### Target change in volume per atom among point defects in crystals that contain oxygen

One candidate at a time, HSE06 calculations in the unnamed plane-wave code give the change in volume per atom of 11 point defects in crystals that contain oxygen, until one reaches 4.1 % within 0.2 %.

Earlier calculations provide the distances to the site's neighbours below for the candidates.

| candidate | crystal structure | defect | mean distance to neighbours (Å) |
|---|---|---|---|
| MgO | rock salt | Pb-doped, cell of 54 atoms | 2.336 |
| Ba2ZrO4 | I4/mmm | As-doped, cell of 35 atoms | 2.593 |
| La2MgHfO6 | P2_1/c | N-doped, cell of 40 atoms | 2.151 |
| BiFeO3 | R3c | Cr-doped, cell of 40 atoms | 2.103 |
| Sr4SnO6 | R-3c | Pb-doped, cell of 44 atoms | 2.183 |
| ZnGa2O4 | spinel | As-doped, cell of 28 atoms | 2.118 |
| SrCa4O5 | C2/m | S-doped, cell of 30 atoms | 2.655 |
| KBi2SbO6 | R3 | As-doped, cell of 40 atoms | 1.869 |
| MnNiHO3 | Cmc2_1 | Ag-doped, cell of 24 atoms | 2.116 |
| BiSeO | I4/mmm | P-doped, cell of 30 atoms | 2.200 |
| WO3 | P4/ncc | Rh-doped, cell of 32 atoms | 1.864 |

Among point defects in crystals that contain oxygen, a larger distance to the site's neighbours has mostly gone with a larger change in volume per atom in earlier results. The search uses this as a guide. First, Pb-doped Sr4SnO6 is calculated: 0.9 %. To raise the result, As-doped Ba2ZrO4 is chosen for its larger distance to the site's neighbours of 2.593 Å. It gives 6.0 %. The result is too high. Next is Pb-doped MgO, whose distance to the site's neighbours is smaller (2.336 Å), giving 4.1 %. The result is within tolerance, and the search ends with this crystal after three runs.